Picking a crystal from the films with (0001) faces by its electron affinity

Using rSCAN in VASP 6.6.1, I compute the electron affinity of one candidate after another among 8 films with (0001) faces until one is at 4.410 eV to within 0.060 eV. The crystal structures had been relaxed with PBEsol before these calculations. Earlier calculations give the following band gaps for the candidates:

```
candidate      crystal structure                    film  band gap (eV)
Al2O3(0001)                 R-3c                   6.5 Å           5.87
GeO2(0001)                P3_221                   9.5 Å           3.96
SiO2(0001)                P3_221                  10.9 Å           4.30
Sc2O3(0001)                P-3m1                  22.2 Å           4.10
Si2SO3(0001)                   –   7 Å, S at the surface           3.36
In2S3(0001)                 R-3c                  11.7 Å           1.21
Si2SeO3(0001)                  –  7 Å, Se at the surface           2.80
Ga2O3(0001)                 R-3c                  13.5 Å           3.46
```

Among films with (0001) faces, a larger band gap has mostly gone with a smaller electron affinity in earlier results, so I let that guide the choice. For GeO2(0001), the first candidate, the result is 4.769 eV. To bring the value down I chose SiO2(0001), whose band gap of 4.30 eV is larger. Its result is 4.447 eV. This is within tolerance, so the search ends here after two runs.